### Adjusting pressure to reach a specified lattice parameter a in Ni2SnBi (P-6m2)

Which pressure gives Ni2SnBi (P-6m2) a lattice parameter a of 3.9432 Å, to within 0.0070 Å? This is determined by calculations with r2SCAN in the unnamed code. Only the settings 0, 4, 8 and 16 GPa are available for runs.

The first run, at 0 GPa, gives 4.0201 Å.
Because pressure usually shortens the lattice parameters, a value that is too high calls for a move toward 4 GPa. That run gives 3.9775 Å.
A linear estimate from the last two runs puts the target near 7.2 GPa. The next run is at 8 GPa, the closest setting available, and gives 3.9404 Å.
This matches the target within tolerance. Three runs in total.